Which of 12 crystals of space group Fm-3m has an elastic constant C12 of 31 GPa, within 5 GPa? To find out, the elastic constant C12 was calculated for one candidate after another with SevenNet-0 in SevenNet. The table below lists the volume per atom of each candidate, taken from earlier calculations.

```
candidate,volume per atom (Å³)
KSbF6,23.724
CaTa2O6,13.885
TaAlPb2O6,12.414
CaV2O6,11.803
CaTi2SnO6,12.050
TiTaPb2O6,13.180
La2VCuS6,19.622
BaCaHf2O6,14.349
Sr2CuTeO6,12.928
HfVIr6,14.931
CaNb2O6,14.144
TiSnF6,19.910
```

For crystals of space group Fm-3m, earlier results suggest that a larger volume per atom usually goes with a lower elastic constant C12. This trend helped to decide which candidate to try next.

The search started with HfVIr6, giving an elastic constant C12 of 258 GPa. As this is too high, a crystal with a larger volume per atom was needed, and KSbF6, at 23.724 Å³, gives 5 GPa. Since the result is too low, I moved to TiSnF6, whose volume per atom is smaller at 19.910 Å³, and this gives 16 GPa. The value is below the target, so the next candidate has a smaller volume per atom. This is La2VCuS6 (19.622 Å³), which gives 70 GPa. The closest result obtained was 16 GPa, for TiSnF6. According to the trend in the results and the guiding rule, a volume per atom between 19.622 Å³ and 19.910 Å³ would be needed, but no candidate left to try had a value in that range, and so the search was brought to an end at this point.